Target: a mean nearest-neighbour distance of 2.45 Å for MoSe2 (single layer), with a tolerance of 0.01 Å. The setting to vary is the share of Se replaced by S, and the calculations use PBE in Quantum ESPRESSO. The settings available for the runs are 0, 16.7, 50, 83.3 and 100 %, and no others.

First setting: 16.7 %. Result: 2.48 Å.

Since the value is too high and one run cannot tell the direction, we also run at 83.3 %. The result is 2.43 Å.

The linear estimate from the last two runs puts the target near 57 %. We run at 50 %, the closest setting available, and get 2.45 Å.

That is within the tolerance, and the search ends after three runs.